Which share of Cu replaced by Co brings Cu (fcc) to the wanted net spin moment per atom

The question was at which share of Cu replaced by Co the net spin moment per atom of Cu (fcc) reaches 0.3 μB, within 0.1 μB. I answered it with PBEsol calculations in GPAW. For the setting itself, the options are limited to 25, 50, 75 and 100 %.

At 75 %, the first result was 1.3 μB.

Since the value was too high and a single run gives no direction, I tried 50 % next and got 0.8 μB.

From a linear estimate through the last two runs, the target should be at about 25 %. At 25 %, the nearest available setting, the result was 0.3 μB.

With that, the target of 0.3 μB is met within the tolerance, and the search is done.